Matching a required mean nearest-neighbour distance within crystals that contain gallium

Among 9 crystals that contain gallium, a mean nearest-neighbour distance of 2.0811 Å, within 0.0300 Å, is sought. Each candidate is calculated in turn with SevenNet-l3i5 in SevenNet 0.13.0.

The following table gives the known mean atomic mass of each candidate.

```
candidate,mean atomic mass (u)
Nd2AlGaO6 (R-3),48
LuGaO3 (C2/m),59
Al5GaSb6 (Pm),78
GaBSbN (R3m),54
GaCdSbSe (R3m),96
AlGa2InP4 (C2),51
Ga4Sb3As (P-43m),90
Ga4In2As5P (Pm),76
GaHg2 (P-62m),157
```

Earlier results for crystals that contain gallium show that a higher mean atomic mass mostly goes with a larger mean nearest-neighbour distance. This guides the choice of candidates.

1. Ga4In2As5P is calculated first and gives 2.4792 Å.
2. Too high. Next is a crystal with a lower mean atomic mass: Nd2AlGaO6, at 48 u. It gives 2.0172 Å.
3. Drawing a straight line through the two most recent results points to a mean atomic mass of roughly 52 u. Among the candidates left, AlGa2InP4 lies closest, at 51 u, and its calculation returned 2.4092 Å.

After three runs, no crystal was found. The results so far and the guiding rule place the mean atomic mass of the wanted crystal between 48 u and 51 u. None of the remaining candidates lies in this interval. The nearest value was that of Nd2AlGaO6, 2.0172 Å.